# Search among sheets that contain carbon for a given density of states near the Fermi level

Which of 8 sheets that contain carbon has a density of states near the Fermi level of 0.123 states/eV per atom, within 0.010 states/eV per atom? The density of states near the Fermi level is calculated with rev-vdW-DF2 in VASP, one candidate at a time.

Earlier calculations give the mean nearest-neighbour distance of all candidates. They are collected in the following table.

| candidate | form | mean nearest-neighbour distance (Å) |
|---|---|---|
| Si2Pb3C3 | 2 layers | 2.050 |
| VInGeC | 2 layers | 2.320 |
| GePbTeC | 3 layers | 2.294 |
| Ge2C3 | 2 layers | 1.806 |
| LiC12 | 2 layers | 1.501 |
| Si4Ge2SnC3 | single layer | 2.036 |
| Ti2Te2C | single layer | 2.378 |
| Pb3SeC | 2 layers | 2.667 |

Previous results show that, for sheets that contain carbon, the mean nearest-neighbour distances and densities of states near the Fermi level mostly rise together: a larger mean nearest-neighbour distance goes with a higher density of states near the Fermi level. The choice was made accordingly. First run, VInGeC: density of states near the Fermi level 0.413 states/eV per atom. Since the result is too high, Ge2C3 follows, its mean nearest-neighbour distance being smaller at 1.806 Å. It gives 0.128 states/eV per atom. This result meets the target of 0.123 states/eV per atom, so the crystal sought has been found, after two runs.